Our task is to find, among 12 crystals with the cubic perovskite structure that contain iodine, a crystal whose band gap is 3.16 eV, within 0.10 eV. We use r2SCAN in VASP 6.6.1 and calculate one candidate after another. Before we start, it helps to look at the volume per atom of each candidate. These values come from earlier calculations:

| candidate | volume per atom (Å³) |
|---|---|
| NaSrI3 | 52.37 |
| RbCdI3 | 42.15 |
| NaGeI3 | 40.85 |
| NaCaI3 | 45.98 |
| KMgI3 | 39.30 |
| KCdI3 | 41.85 |
| KZnI3 | 37.02 |
| SrTlI3 | 51.47 |
| NaMgI3 | 38.79 |
| NaCdI3 | 41.46 |
| RbZnI3 | 37.47 |
| NaSnI3 | 47.70 |

We can use a trend seen in earlier results for crystals with the cubic perovskite structure that contain iodine. Those with a larger volume per atom mostly have a larger band gap, which tells us where to look. Our first candidate, NaCdI3, gives 0.16 eV. To bring the value up, we go to a crystal with a larger volume per atom: NaSrI3, at 52.37 Å³. This gives 3.10 eV. This crystal matches the target of 3.16 eV, so we are done after two runs.